**Dependence of the transverse strain of InP (zinc blende) on strain along [111] under uniaxial stress**

The question addressed here is at which strain along [111] under uniaxial stress the transverse strain of InP (zinc blende) comes to -0.271 % within 0.060 %. Calculations with Vashishta in LAMMPS 22 Jul 2025 provide the answer. Calculations are available only at the settings -2, -1, +1 and +2 %.

At -2 %, the initial run gives 0.586 %. The value obtained so far is too high. Since a crystal that is stretched in one direction usually shrinks across it, the next run uses +1 %, which gives -0.275 %. This is within the tolerance, and the search ends after two runs.